### Target band gap for Al3InO6 (R3) and the share of Al replaced by Ga that yields it

The band gap of Al3InO6 (R3) depends on the share of Al replaced by Ga. Which share of Al replaced by Ga gives 2.854 eV, within 0.080 eV? PBE calculations in the unnamed code are used to find out. Runs are available only at 0, 33.3, 66.7 and 100 %.

First run: 0 %, giving 3.518 eV. The first run sat at an extreme setting and came out too high. That leaves settings on one side only. 33.3 % is next. It gives 2.908 eV. This meets the target of 2.854 eV. No further runs.